**A survey of crystals of two elements for a chosen volume per atom**

We seek, among 10 crystals of two elements, a crystal whose volume per atom equals 16.0 Å³ to within 0.2 Å³, calculating the volume per atom of each candidate in turn with MACE using MACE-MPA-0. Each candidate's mean atomic mass, known from the outset, is collected in the table that follows.

| candidate | structure | mean atomic mass (u) |
|---|---|---|
| TiAg | I4_1/amd | 77.9 |
| FeSi | P2_13 | 42.0 |
| MgPd3 | Cu3Au type | 85.9 |
| GaN | R-3m | 41.9 |
| PtRu2 | I4/mmm | 132.4 |
| Al3Co2 | P-3m1 | 39.8 |
| CeN | rock salt | 77.1 |
| NiRh | P4/mmm | 80.8 |
| ReW | CsCl type | 185.0 |
| Ta4Nb | I4/m | 163.3 |

For crystals of two elements, earlier results show that the mean atomic mass and the volume per atom mostly rise together, with a higher mean atomic mass usually coinciding with a larger volume per atom, and the search made use of this.

1. TiAg is taken as the first candidate and yields 17.4 Å³.
2. As the result exceeds the target, the search turns to a crystal with a lower mean atomic mass, namely GaN (41.9 u), and obtains 12.5 Å³.
3. On a linear estimate from the two latest results, the target corresponds to a mean atomic mass of roughly 67.6 u, so CeN (77.1 u), the closest of those left, is calculated next and yields 16.1 Å³.

As this result meets the target within the tolerance, this crystal is the one being looked for, and the search was complete after three runs.